**Finding a crystal with a chosen maximum zone-centre phonon frequency without LO shift among crystals that contain strontium**

Which of these 16 crystals that contain strontium has a maximum zone-centre phonon frequency without LO shift of 314.39 cm⁻¹, within 20.00 cm⁻¹? We calculate the maximum zone-centre phonon frequency without LO shift for one candidate at a time, using HSE06 in the unnamed plane-wave code. Earlier calculations give us the volume per atom of every candidate, listed here:

| candidate | structure | volume per atom (Å³) |
|---|---|---|
| Sr2NiCuSb2 | P-6m2 | 25.9 |
| SrRhGe3 | I4mm | 20.0 |
| Sr2NiCuP2 | P-6m2 | 20.3 |
| SrPb3O4 | I4mm | 21.7 |
| BaSr3O4 | Pm-3m | 18.2 |
| SrReTeO6 | P312 | 14.7 |
| KSrHf2O6 | P4/mmm | 14.2 |
| SrGa2Pt3 | P6/mmm | 18.4 |
| SrGa2Au3 | P6/mmm | 20.8 |
| KSrTi2O6 | P4/mmm | 11.9 |
| SrCuGe3 | I4mm | 20.2 |
| CsSrBr3 | Pnma | 40.4 |
| KSrZr2O6 | P4/mmm | 14.3 |
| SrGa2Ag3 | P6/mmm | 21.4 |
| SrZnCuGe2 | I-4m2 | 19.5 |
| SrBi2O6 | P-31m | 15.9 |

Here is a helpful pattern from earlier results: among crystals that contain strontium, the maximum zone-centre phonon frequency without LO shift mostly falls as the volume per atom rises. So we let the volume per atom guide our choice. Our first candidate, SrGa2Au3, gives 180.04 cm⁻¹. Since the result is too low, the next candidate should have a smaller volume per atom. We take BaSr3O4 (18.2 Å³) and get 302.97 cm⁻¹. This crystal matches the target of 314.39 cm⁻¹, so we are done after two runs.